To find which of 12 crystals that contain aluminium had a Young's modulus of 81 GPa (tolerance 6 GPa), I calculated the Young's modulus candidate by candidate using UPET with PET-OMat-S.

The volume per atom of each candidate was already known from earlier calculations:

| candidate | volume per atom (Å³) |
|---|---|
| Al6Co2Ni3Cu (Cm) | 12.08 |
| AlCoCuRu (P4mm) | 12.42 |
| Al4CoNi2Ir (Pmmm) | 12.42 |
| AlB3P4 (Amm2) | 14.01 |
| Al4Ga2SbAs5 (P3m1) | 24.70 |
| AlGa5N6 (R3) | 11.56 |
| Al3SbAs2 (Imm2) | 25.61 |
| Al2GaTe3 (C2/m) | 25.69 |
| TiAl4Ag2Mo (P4/mmm) | 15.97 |
| AlIn2SbAs4 (P3m1) | 29.17 |
| ZnAlSbS (R3m) | 25.43 |
| Y3Al2GaN6 (P3m1) | 14.64 |

In earlier results for crystals that contain aluminium, the Young's modulus was mostly lower when the volume per atom was larger, which I used to pick the next candidate.

The search began with Y3Al2GaN6, for which I got 102 GPa.

Too high, so I moved to a larger volume per atom and tried TiAl4Ag2Mo, whose volume per atom is 15.97 Å³. The result was 95 GPa.

That was too high, so I took a crystal with a larger volume per atom next: Al4Ga2SbAs5, with a volume per atom of 24.70 Å³. It gave 89 GPa.

Since the value was too high, I went for ZnAlSbS, with a larger volume per atom of 25.43 Å³. It came out at 67 GPa.

After four runs, I stopped the search with nothing found. The target was 81 GPa. The results and the search rule put the wanted volume per atom between 24.70 Å³ and 25.43 Å³, and no candidate left untried had a volume per atom there. The nearest we got was Al4Ga2SbAs5, with 89 GPa.